This search covers 8 crystals of space group I-4. The target refractive index is 3.02, with a tolerance of 0.03. One candidate at a time is calculated with r2SCAN+D3(BJ)-ATM, using the unnamed code.

The following table lists the minimum direct gap of the candidates. Each value is taken from earlier calculations.

```
candidate  minimum direct gap (eV)
LuYV2O8                      3.059
Al2GaInN4                    2.593
AlGaSe5                      2.091
MgCdSn2P4                    1.383
YScV2O8                      2.937
YV2AlO8                      2.463
YV2InO8                      2.525
YV2GaO8                      2.279
```

For crystals of space group I-4, earlier results link minimum direct gap and refractive index. When the minimum direct gap is larger, the refractive index is mostly lower. This guides the search. The search begins with YV2AlO8, which gives 2.25. This result is too low. A crystal with a smaller minimum direct gap is tried next. That is MgCdSn2P4, with a minimum direct gap of 1.383 eV. It gives 3.03. This crystal meets the target within the tolerance. No further candidates are needed.